Search among crystals that contain chromium for a target maximum zone-centre phonon frequency without LO shift

Target: a maximum zone-centre phonon frequency without LO shift of 279.6 cm⁻¹, within 20.0 cm⁻¹. Candidates: 13 crystals that contain chromium. Method: PBEsol in the unnamed plane-wave code, one candidate per run. Each candidate has a mean nearest-neighbour distance from earlier calculations. These are listed below.

| candidate | mean nearest-neighbour distance (Å) |
|---|---|
| CrSb (NiAs type) | 2.69 |
| ScCrO3 (R3c) | 1.97 |
| V8Cr (I4/mmm) | 2.52 |
| ZrTa2CrW2 (C2/m) | 2.70 |
| MgCrO2 (R-3m) | 2.08 |
| TaCrO4 (Pmn2_1) | 1.91 |
| TiCr3O6 (R3) | 1.95 |
| CrSi2 (P6_422) | 2.45 |
| Cr2Te3 (R-3) | 2.68 |
| CsCr2P2 (I4/mmm) | 2.57 |
| Na3CrI6 (P-31c) | 2.85 |
| ZnCr2O4 (I4_1/amd) | 1.96 |
| Cr2Tl (I4/mmm) | 2.54 |

The choice of the next candidate follows a trend from earlier results for crystals that contain chromium: where the mean nearest-neighbour distance is larger, the maximum zone-centre phonon frequency without LO shift is mostly lower. The calculation for ScCrO3 comes first and yields 656.8 cm⁻¹. Above target, so the next candidate is CrSb, with a larger mean nearest-neighbour distance of 2.69 Å. It gives 279.5 cm⁻¹. This crystal is the one sought, and the search stops after two runs.